Adjusting share of Ge replaced by Si to reach a target density in LaRu3Ge2 (P6/mmm)

We want the share of Ge replaced by Si at which LaRu3Ge2 (P6/mmm) has a density of 9.484 g/cm³, with a tolerance of 0.050 g/cm³. Each run is a PBEsol calculation in VASP 6.6.1. The available settings are 0, 25, 50, 75 and 100 %. Values between them cannot be run.

The first run, at 25 %, gives 9.229 g/cm³.

This is too low. One run does not show which direction to go, so a second run is made at 75 %. It gives 8.714 g/cm³.

The linear estimate from the last two runs is about 0 %. At 0 %, the nearest available setting, the result is 9.482 g/cm³.

The value is close enough to the target of 9.484 g/cm³, so no further run is needed.

For reference, the runs described so far are given below in the order of calculation.

| share replaced (%) | density (g/cm³) |
|---|---|
| 25 | 9.229 |
| 75 | 8.714 |
| 0 | 9.482 |